### Choosing the biaxial strain in the (0001) plane to tune the density of Al2SeS (P-6m2)

Question: which biaxial strain in the (0001) plane gives Al2SeS (P-6m2) a density of 2.956 g/cm³, to within 0.007 g/cm³? Runs with UPET at the PET-OMat-S+D3(BJ) level settle it. We can run at -1.6, -0.8, 0, +0.8 and +1.6 % and at no other setting.

The first run, at 0 %, gives 2.996 g/cm³. +0.8 % is run next, because the value is too high and stretching a crystal usually lowers its density. It gives 2.959 g/cm³. That matches 2.956 g/cm³ within tolerance, so the search stops here, after two runs.